Calculations with PET-OMat-S, run in UPET, can tell us at which biaxial strain in the (100) plane the density of Ca2SiO4 (Pnma) comes to 2.95 g/cm³, within a tolerance of 0.01 g/cm³. The calculations can only be carried out at a fixed set of settings, namely -2, -1, 0, +1 and +2 %.

We begin at 0 %, which gives 2.89 g/cm³.
The value so far is too low. Since stretching a crystal usually lowers its density, the next setting to try is -2 %, on the side this points to. It gives 2.95 g/cm³.
The target of 2.95 g/cm³ has now been reached closely enough, and the search finishes after two runs.